Which of 11 crystals that contain chlorine has an effective hole mass of 0.447 mₑ, within 0.060 mₑ? The effective hole mass is calculated for one candidate at a time, with PBE in VASP 6.6.1. Earlier calculations give the band gap of each candidate. The table lists them.

```json
[
  {"candidate": "Al2PCl (Pmn2_1)", "band gap (eV)": 0.599},
  {"candidate": "Cs3Rb5Pb2Cl12 (R32)", "band gap (eV)": 4.373},
  {"candidate": "Na4CaTe2Cl2 (I4/mmm)", "band gap (eV)": 1.109},
  {"candidate": "NaSnBr2Cl (P4/mmm)", "band gap (eV)": 0.497},
  {"candidate": "Cs2Pb2I3Cl3 (Pmmm)", "band gap (eV)": 1.353},
  {"candidate": "GaCuPCl (R3m)", "band gap (eV)": 1.323},
  {"candidate": "NaCaLaCl6 (P312)", "band gap (eV)": 4.388},
  {"candidate": "BiSb3PClO4 (Cm)", "band gap (eV)": 0.570},
  {"candidate": "RbAgCl2 (P-3m1)", "band gap (eV)": 2.518},
  {"candidate": "Li4BrCl3 (Cmmm)", "band gap (eV)": 5.424},
  {"candidate": "CsTlBrCl (P4mm)", "band gap (eV)": 2.988}
]
```

We can use a trend here. Earlier results for crystals that contain chlorine show that the effective hole mass is mostly larger where the band gap is larger. This points to the next candidate.

First up: NaCaLaCl6, with an effective hole mass of 1.701 mₑ.

Too high. We move to a smaller band gap and pick RbAgCl2 (2.518 eV). The result is 1.652 mₑ.

That is too high. So a crystal with a smaller band gap comes next: NaSnBr2Cl, whose band gap is 0.497 eV. It gives 0.059 mₑ.

A straight line through the last two results puts the target at a band gap of about 0.989 eV. Of those left, Na4CaTe2Cl2 comes nearest, at 1.109 eV. It gives 0.625 mₑ.

Draw a straight line through the last two results. It reaches the target near a band gap of 0.917 eV. The closest remaining candidate is Al2PCl (0.599 eV), which gives 0.466 mₑ.

Close enough. This is the crystal with a result near 0.447 mₑ, and no more candidates are needed.